Screening of crystals of space group Cmm2 by maximum zone-centre phonon frequency without LO shift

Calculations with PET-OMat-S in UPET 0.3.1 were made, one candidate at a time, to find which of 13 crystals of space group Cmm2 had a maximum zone-centre phonon frequency without LO shift of 346 cm⁻¹ within 20 cm⁻¹.

The table below lists the known mean atomic mass of each candidate.

```
candidate    mean atomic mass (u)
Ca2MgZnI2N2                  56.5
TaNb2VO8                     45.5
MgCd3Se2S2                   72.9
ZrCo5IrGe6                   78.0
Cr5W3                       101.4
HfTi2MoO8                    41.5
KEuZn5Pd5                    87.5
Si5Sn2Pb                     73.1
Ni3Rh5                       86.3
MnFeCo2                      57.2
Hf2TiNbO8                    52.1
Fe8Co5Pd3                    66.3
ZrFe3Mo3Sn6                  96.8
```

For crystals of space group Cmm2, a higher mean atomic mass had mostly gone with a lower maximum zone-centre phonon frequency without LO shift in earlier results, and this was used to decide which candidate to try.

The first candidate was HfTi2MoO8, with a maximum zone-centre phonon frequency without LO shift of 772 cm⁻¹.

Too high, so the search moved to a higher mean atomic mass, choosing Ni3Rh5 at 86.3 u. It gave 254 cm⁻¹.

A linear estimate from the last two results pointed to a mean atomic mass of about 78.3 u. The nearest remaining candidate was ZrCo5IrGe6 (78.0 u), which gave 342 cm⁻¹.

This crystal met the target within the tolerance, so the search ended here.